At which thickness of a hydrogen-capped film with (001) faces does the minimum direct gap of Ge (diamond) reach 0.447 eV, within 0.080 eV? Calculations with PBE+D3(BJ) in VASP answer this. Geometries come from a prior relaxation with PBEsol. Calculations are available only at 4.3, 10, 15.6 and 21.3 Å.

Starting at 10 Å gives 1.113 eV.

Too high. One run gives no direction, so a second is made at 15.6 Å: 0.710 eV.

Not far enough yet. Continuing to 21.3 Å gives 0.498 eV.

The target 0.447 eV is met within the tolerance, which ends the search after three runs.